The aim was a mean nearest-neighbour distance of 2.1145 Å for Ti2NbMo3N6 (P3m1), within 0.0008 Å, by adjusting the pressure. All runs were r2SCAN calculations in the unnamed code. We can run at 0, 2.5, 5 and 7.5 GPa, but not at anything in between or beyond those.

The first run, at 0 GPa, gave 2.1295 Å.

So far the value had come out too high. As pressure usually brings the atoms closer together, the sensible next step was 2.5 GPa, and that run gave 2.1242 Å.

Drawing a straight line through the last two results gives about 7.1 GPa for the target. The closest setting I could use was 7.5 GPa, and there the result was 2.1141 Å.

This meets the target of 2.1145 Å. The answer is therefore 7.5 GPa, with 2.1141 Å, found in three runs.